Pressure as a control on the lattice parameter c of ScNbO4 (P-4m2)

We sought the pressure at which the lattice parameter c of ScNbO4 (P-4m2) reached 5.0422 Å to within 0.0060 Å, using PBEsol calculations in VASP 6.6.1. Runs were possible only at 0, 3, 6 and 9 GPa.

The first run, at 0 GPa, gave 5.1589 Å. Because pressure usually shortens the lattice parameters, and the value so far was too high, we moved to 3 GPa. It gave 5.1168 Å. A straight line through the last two runs reached the target at about 8.3 GPa. The nearest available setting was 9 GPa, which gave 5.0448 Å. That result lay close enough to the target of 5.0422 Å, so no further runs were made.

The runs described above are summarised below in chronological order.

```
pressure (GPa)   c (Å)
0               5.1589
3               5.1168
9               5.0448
```